Using GPAW with PBEsol, we search for the biaxial strain in the (010) plane at which the density of ZnPbS2 (Cm) equals 5.927 g/cm³ to within 0.010 g/cm³. For this question, results are available only for -1.5, -0.75, 0, +0.75 and +1.5 %.

Our starting point is 0 %. There the result is 5.787 g/cm³.

The result is too low. Physics helps with the next choice here: stretching a crystal usually lowers its density. Following this, we move to -0.75 %, which gives 5.859 g/cm³.

A linear estimate from the last two runs points to about -1.46 %. The nearest setting we can use is -1.5 %, and it gives 5.930 g/cm³.

This is within the tolerance, so the search ends here.